Out of 10 films that contain mercury, we want the one with an electron affinity of 4.26 eV, give or take 0.05 eV. Each candidate gets its own r2SCAN run in VASP 6.6.1. The geometries here were relaxed with PBEsol first. These calculations used them as they were. We already know the band gap of each candidate from earlier calculations. Here they are.

```
candidate           crystal structure                     film  band gap (eV)
Zn2Hg2TeS3(11-20)                   –   8 Å, Te at the surface          1.829
Zn2CdHgS4(010)                     Cm                    7.9 Å          2.217
Zn3Hg2Te5(100)                  I-4m2                    4.4 Å          1.785
Hg2TeSe(110)                        –   9 Å, Te at the surface          0.720
HgTe(10-10)                  wurtzite                   16.0 Å          0.438
CdHg2Te3(010)                       –  14 Å, Te at the surface          0.904
CdHg2Te2S(010)                      –   14 Å, S at the surface          0.424
K4HgP2(11-20)                    R-3m                    5.6 Å          0.829
Hg5Ge3Sn2S5(11-20)                  –   9 Å, Sn at the surface          0.758
Zn3Hg3Te2Se4(100)                   –  11 Å, Te at the surface          0.790
```

For films that contain mercury, a larger band gap mostly goes with a smaller electron affinity. That is what earlier results show. So it guides our choice.

Let's begin with HgTe(10-10). We get 4.57 eV. Too high. So next we want a larger band gap. That's Hg2TeSe(110), at 0.720 eV. It gives 4.25 eV. That is within the tolerance of the target. So we have found it, after two runs.